At which pressure does the lattice parameter c of H2C5S2BrN2 (P2_1/c) reach 10.4857 Å, within 0.0600 Å? We answer this with r2SCAN+D4 calculations in the unnamed code. Runs can be carried out only at 0, 1, 2, 3 and 4 GPa, with no intermediate settings.

At 0 GPa, the initial calculation yields 11.0738 Å. 2 GPa is chosen next because the value is too high and pressure usually shortens the lattice parameters. This run gives 10.3071 Å. Between 0 GPa and 2 GPa the result crosses the target, so the run at 1 GPa follows, giving 10.5940 Å. Neither 1 GPa nor 2 GPa, which are neighbours in the set of available settings, reaches the target of 10.4857 Å within the tolerance, although their results lie on opposite sides of it. 1 GPa gives the closest value, 10.5940 Å. A linear estimate places the target at roughly 1.4 GPa.